## A target ionisation energy among films with (001) faces

Goal: among 10 films with (001) faces, find one whose ionisation energy is 7.81 eV within 0.10 eV. Method: r2SCAN calculations in VASP, one candidate after another. Before choosing, we collect what is already known. Earlier calculations provide the mean nearest-neighbour distance for each candidate:

| candidate | crystal structure | film | mean nearest-neighbour distance (Å) |
|---|---|---|---|
| ZnF2(001) | rutile | 4.7 Å | 1.882 |
| AlN(001) | rock salt | 4.0 Å | 2.019 |
| KSbS2(001) | C2/c | 14.6 Å | 2.614 |
| KTcO4(001) | I4_1/a | 12.6 Å | 1.889 |
| SnO2(001) | Pbcn | 7.9 Å | 2.018 |
| SrZrO3(001) | Pnma | 11.5 Å | 2.124 |
| CsGaS2(001) | C2/c | 11.0 Å | 2.562 |
| SiGeO4(001) | P2/c | 9.3 Å | 1.711 |
| NbInO4(001) | P2/c | 5.1 Å | 1.907 |
| ZrHfO4(001) | P-42_1m | 6.4 Å | 1.953 |

Among films with (001) faces, a larger mean nearest-neighbour distance mostly goes with a lower ionisation energy, as earlier results show. We use this to choose among the candidates.

The first candidate is SrZrO3(001). Its ionisation energy comes out as 6.01 eV. The result is below the target. The next choice is a crystal with a smaller mean nearest-neighbour distance: SiGeO4(001), at 1.711 Å. It gives 7.75 eV. The value is within the tolerance. This crystal is therefore the one sought, and the search ends after two runs.